To determine at which biaxial strain in the (100) plane the density of BaCa2PbO (P4/mmm) comes to 5.381 g/cm³ (within 0.005 g/cm³), we performed a series of PBE calculations with VASP. Runs can be carried out only at -0.5, 0, +0.5 and +1 %, with no intermediate settings.

A first calculation at +0.5 % gives a value of 5.321 g/cm³. With the current value too low, the choice of the next setting follows from the fact that stretching a crystal usually lowers its density. Accordingly, -0.5 % is calculated next and yields 5.383 g/cm³. This value is within the tolerance, so the search ends after two runs. Interpolated between the runs, the setting giving precisely 5.381 g/cm³ lies at about -0.468 %.